Here are 10 films that contain palladium. We want one whose electron affinity comes to 2.33 eV, within 0.06 eV. Candidates are calculated one after another with PBEsol in the unnamed code. The following table shows the mean nearest-neighbour distance of each candidate. These values come from earlier calculations.

| candidate | crystal structure | film | mean nearest-neighbour distance (Å) |
|---|---|---|---|
| TiPdSi2(010) | Pmc2_1 | 4.8 Å | 2.41 |
| TiPdSi(110) | half-Heusler | 8.2 Å | 2.45 |
| ScPdSb(110) | half-Heusler | 8.9 Å | 2.64 |
| PdSeS(010) | Pca2_1 | 11.7 Å | 2.27 |
| PdSe2(110) | Pa-3 | 4.5 Å | 2.38 |
| K4PdPt(11-20) | R-3m | 8.0 Å | 3.18 |
| ThPdSn(110) | half-Heusler | 9.5 Å | 2.78 |
| PdPtTe4(010) | P2_1/c | 6.8 Å | 2.67 |
| PdS2(010) | Pbca | 5.6 Å | 2.15 |
| PdRuGe2(100) | P2_1 | 4.8 Å | 2.47 |

Past calculations on films that contain palladium point to a trend. A larger mean nearest-neighbour distance mostly comes with a smaller electron affinity. This guides the choice of candidates. We start with ThPdSn(110). The calculation gives 3.36 eV. That is too high, so the next candidate should have a larger mean nearest-neighbour distance. The choice is K4PdPt(11-20), whose mean nearest-neighbour distance is 3.18 Å. It gives 2.32 eV. It lies within the tolerance, so this is the crystal that was sought. The search took two runs.